Worked exercise: screening crystals that contain gallium for a given Young's modulus

Out of 15 crystals that contain gallium, the aim was to find one with a Young's modulus of 255 GPa, allowing 10 GPa. Candidates were calculated one after another with PET-OMat-S in UPET. From earlier calculations, the formation energy was available for all candidates, as shown here.

```
candidate	structure	formation energy (eV/atom)
Y4Sc3GaN8	P2/m	-1.56
Al2GaB3As6	Cm	-0.05
Sc2Ga2InN5	R-3m	-0.70
Al5GaAsP5	Pmm2	-0.57
Ce2GaSb4As	Cmmm	-0.56
Lu5Y2GaN8	P4/mmm	-1.61
GaSb	NiAs type	0.07
Ga4InSb3As2	R3m	-0.18
GaIn2N3	P3m1	-0.08
Cr2Ga	I4/mmm	-0.03
GaIn4Sb2P3	Imm2	-0.16
Ta2GaC	R3m	-0.54
NaGaHg2Se3S	Cm	-0.52
Ga3SbAsP	Pm	-0.26
GaInSbN	R3m	0.11
```

Earlier data on crystals that contain gallium showed a higher formation energy mostly paired with a lower Young's modulus. The next candidate was chosen with this in mind.

1. The search started with Cr2Ga. Its Young's modulus was 213 GPa.
2. The value lay below the target, so the search moved to a lower formation energy. For Ga3SbAsP, with -0.26 eV/atom, the calculation gave 91 GPa.
3. The calculation for Ga3SbAsP moved the result away from the target. The rule of thumb had not held here, so formation energy could not be the whole story, and we went on. Since the value was below the target, the search moved to a lower formation energy with Y4Sc3GaN8, at -1.56 eV/atom, which gave 252 GPa.

The result was within the tolerance of the target, which identified this crystal as the one sought.